Calculations with PBEsol in GPAW are used to identify which of 11 films that contain molybdenum reaches a density of states near the Fermi level of 0.8 states/eV per atom, within 0.1 states/eV per atom. The candidates are treated one at a time. The table below lists the candidates together with their mean nearest-neighbour distance, as obtained in earlier calculations.

```
candidate       crystal structure                     film  mean nearest-neighbour distance (Å)
Nb2MoSi6(001)                C222                   13.1 Å                               2.5440
MoC(110)              zinc blende                    4.9 Å                               1.9517
TiMoSi(001)                     –   7 Å, Mo at the surface                               2.5523
TaMo(100)                    Cmmm                    9.6 Å                               2.6716
MoCS(010)                  Cmc2_1                   20.2 Å                               1.8693
W3Mo2Si10(100)               C2/m                    8.3 Å                               2.5527
TiMoC2(11-20)                R-3m                    4.5 Å                               2.0798
MoSiC2(11-20)                 R3m                    7.7 Å                               1.8853
Ta2Mo5(001)                     –  11 Å, Ta at the surface                               2.6922
TiMoC(100)                  I-4m2                    8.5 Å                               2.0334
NbMo(110)               CsCl type                    6.8 Å                               2.7213
```

Previous results for films that contain molybdenum reveal that the mean nearest-neighbour distance and the density of states near the Fermi level tend to rise together, those with a larger mean nearest-neighbour distance mostly having a higher density of states near the Fermi level. This helps to narrow the search. For Ta2Mo5(001), the first crystal examined, the result is 1.0 states/eV per atom. Too high, then. Moving to a smaller mean nearest-neighbour distance leads to TiMoSi(001) (2.5523 Å), for which the calculation returns 0.7 states/eV per atom. With this value close to 0.8 states/eV per atom, the search has found its crystal after two runs.